### Matching a wanted Debye temperature within crystals that contain yttrium

This search goes through 9 crystals that contain yttrium looking for a Debye temperature of 543 K, within 20 K. We run PET-MAD-S 1.6 in UPET 0.3.1 on one candidate at a time.

For guidance we have the mean atomic mass of all candidates, as follows:

<table>
<tr><th>candidate</th><th>mean atomic mass (u)</th></tr>
<tr><td>LuYAgOs (F-43m)</td><td>140</td></tr>
<tr><td>YMgScOs (F-43m)</td><td>87</td></tr>
<tr><td>YSn3 (Cu3Au type)</td><td>111</td></tr>
<tr><td>Na3YF6 (P2_1/c)</td><td>27</td></tr>
<tr><td>YAl2N3 (P-3m1)</td><td>31</td></tr>
<tr><td>KYF4 (R-3m)</td><td>34</td></tr>
<tr><td>YScInN3 (C2/m)</td><td>48</td></tr>
<tr><td>YSc4InN6 (P2/m)</td><td>39</td></tr>
<tr><td>Ba4Y2ScInSe10 (Cm)</td><td>93</td></tr>
</table>

Among crystals that contain yttrium, a higher mean atomic mass has mostly gone with a lower Debye temperature in earlier results, so that is our guide here.

We began with Ba4Y2ScInSe10, whose Debye temperature comes out at 213 K.

To bring the value up to the target, we chose a crystal with a lower mean atomic mass, namely YSc4InN6 at 39 u. The result is 718 K.

A linear estimate from the last two results points to a mean atomic mass near 58 u. The nearest remaining candidate is YScInN3 (48 u), which gives 597 K.

The result is above the target, so the next pick has a higher mean atomic mass. That is YMgScOs, with 87 u, and it gives 259 K.

The search ends here without a match. Going by the results so far and the rule that guided the search, the crystal we want should have a mean atomic mass between 48 u and 87 u, but none of the untried candidates falls in that range. The closest result came from YScInN3, at 597 K.